The aim is to find, among 9 crystals that contain magnesium, one with a band gap of 1.3 eV to within 0.2 eV. Each candidate was calculated in turn with AM05 in SIESTA 5.4.2.

The mean nearest-neighbour distance of each candidate is already known from earlier calculations:

| candidate | mean nearest-neighbour distance (Å) |
|---|---|
| Mg3Te2Se (P-3m1) | 2.88 |
| Ca3MgF8 (Cmmm) | 2.26 |
| MgCd4HgS6 (Cm) | 2.52 |
| SrMgH4 (P4/mmm) | 2.24 |
| Mg2ZrGeO6 (R3) | 1.97 |
| KMgAs (P6_3mc) | 2.88 |
| MgO (rock salt) | 2.12 |
| MgZn3O4 (I-42m) | 1.98 |
| MgCd3Te2Se2 (P3m1) | 2.71 |

Earlier results for crystals that contain magnesium suggest that the band gap is mostly smaller where the mean nearest-neighbour distance is larger, and the search uses this as a guide. The search starts with Mg3Te2Se, giving 0.5 eV. The value is too low, so the next candidate, MgCd3Te2Se2, has a smaller mean nearest-neighbour distance (2.71 Å). It yields 0.6 eV. That is too low, so next is a crystal with a smaller mean nearest-neighbour distance: MgCd4HgS6, at 2.52 Å. It gives 1.3 eV. This meets the target of 1.3 eV, so it is the crystal in question.